The question here is which of 13 crystals that contain vanadium has a transverse speed of sound of 3.546 km/s, within 0.100 km/s. We calculate the transverse speed of sound one candidate at a time with HSE06 in the unnamed plane-wave code. Here is the volume per atom for each candidate, known from earlier calculations:

```
candidate    structure  volume per atom (Å³)
VCo2Si2         I4/mmm                 11.91
TaVB4             Pmma                  8.41
VMoSi4            C2/m                 12.85
VMo3N4           P-3m1                  9.45
VWB4              Pmma                  8.18
VNi2              Immm                 11.00
V6CN2            P-31m                 10.24
HfV3Co4          Im-3m                 13.43
TaV2N3             R32                  9.17
VRuGe            P-6m2                 13.72
V2Ga            I4/mmm                 13.62
VMo3              Immm                 14.77
TaV2       cubic Laves                 14.75
```

Among crystals that contain vanadium, earlier results show that a larger volume per atom mostly comes with a lower transverse speed of sound. This guides which candidate we try next.

Starting with TaV2N3, the transverse speed of sound is 5.268 km/s. Too high. VCo2Si2, whose volume per atom is 11.91 Å³, is larger in volume per atom and gives 3.812 km/s. A straight line through the two latest results crosses the target at a volume per atom of about 12.41 Å³. So we pick VMoSi4, with 12.85 Å³, and get 5.420 km/s. VMoSi4 doesn't follow the rule of thumb, since its result lies further from the target. So there is more to it than the volume per atom. As the value exceeded the target, VMo3, whose volume per atom is larger at 14.77 Å³, was calculated next and gave 3.520 km/s. This is the crystal we were looking for, so the search ends here.